Finding the share of Zn replaced by Cr at which ZnS (wurtzite) reaches a chosen maximum gap near the Fermi level

The task is to find the share of Zn replaced by Cr at which ZnS (wurtzite) has a maximum gap near the Fermi level of 0.2 eV, to within 0.1 eV, using calculations with r2SCAN in VASP 6.6.1. The set of possible settings is fixed: runs can be made at 0, 5.56, 12.5 and 25 %, but not at any other value.

As a starting point we take 12.5 %, and the result is 1.0 eV.

This is too high, and from a single run we cannot tell which way to go, so we make a second run at 25 %. It gives 0.2 eV. That is close enough to the target of 0.2 eV, and the search stops after two runs.